**Locating the pressure at which AlB7P2N6 (Pm) attains a given density**

We sought the pressure at which the density of AlB7P2N6 (Pm) reaches 2.238 g/cm³ to within 0.006 g/cm³, using PBE+D3(BJ) calculations in CP2K. Runs are available at 0, 0.5, 1 and 1.5 GPa and at no other settings.

The first run was performed at 0 GPa and gave 2.195 g/cm³. The value obtained so far was too low. Since pressure raises the density, the next run used 1 GPa, which gave 2.270 g/cm³. A linear estimate based on the last two runs places the target near 0.57 GPa. We therefore calculated at 0.5 GPa, the closest available setting, and obtained 2.235 g/cm³. With this value inside the tolerance, the search was concluded.